**Tuning the lattice parameter b of CsPbBr3 (Pnma) by share of Br replaced by Cl**

To see at which share of Br replaced by Cl CsPbBr3 (Pnma) attains a lattice parameter b of 4.3947 Å, within 0.0070 Å, we run a sequence of calculations with PBEsol in GPAW. It is worth stating the constraint explicitly: the only settings available for runs are 0, 8.3, 66.7, 91.7 and 100 %.

A first run at 91.7 % yields 4.4258 Å. The value is above the target. With a single point the direction is not yet known, so a second run follows at 8.3 %. It gives 4.5392 Å. Since the change went the wrong way, the next run goes to the other side, at 100 %, and yields 4.3994 Å. That lies within the tolerance of the target, so the search ends here.